Using Stillinger-Weber in LAMMPS, we calculate the surface energy of 13 films that contain cadmium one at a time until one reaches 0.923 J/m², within 0.020 J/m².

Earlier calculations provide the mean nearest-neighbour distance for each of the candidates, which we collect in the table below.

```
candidate,crystal structure,film,mean nearest-neighbour distance (Å)
ZnCd4Se2S3(100),Imm2,8.2 Å,2.481
ZnCd2S3(100),I-4m2,8.1 Å,2.434
Cd4SeS3(010),Cm,10.6 Å,2.537
CdHg2Se2S(100),Cmc2_1,19.2 Å,2.566
Cd6TeS5(100),C2,18.9 Å,2.549
ZnCdHg4Se6(010),Cm,12.8 Å,2.557
Cd3Hg2SeS4(11-20),R3m,8.5 Å,2.536
Zn3Cd2Te3Se2(11-20),R3m,8.7 Å,2.576
CdHgS2(100),Pna2_1,14.3 Å,2.529
Zn3CdS4(11-20),P3m1,9.8 Å,2.357
ZnCdTeSe(11-20),R3m,19.7 Å,2.546
Cd3SeS2(11-20),P3m1,8.5 Å,2.540
CdS(11-20),wurtzite,8.4 Å,2.526
```

Within films that contain cadmium, those with a larger mean nearest-neighbour distance have in earlier results mostly shown a lower surface energy, so the mean nearest-neighbour distance serves as a guide when choosing among the candidates.

1. The search starts with Cd3SeS2(11-20), for which the result is 0.861 J/m².
2. Since the result is below the target, we turn to a crystal with a smaller mean nearest-neighbour distance, namely CdS(11-20) (2.526 Å). It gives 0.919 J/m².

We have therefore found the crystal in question and can stop here.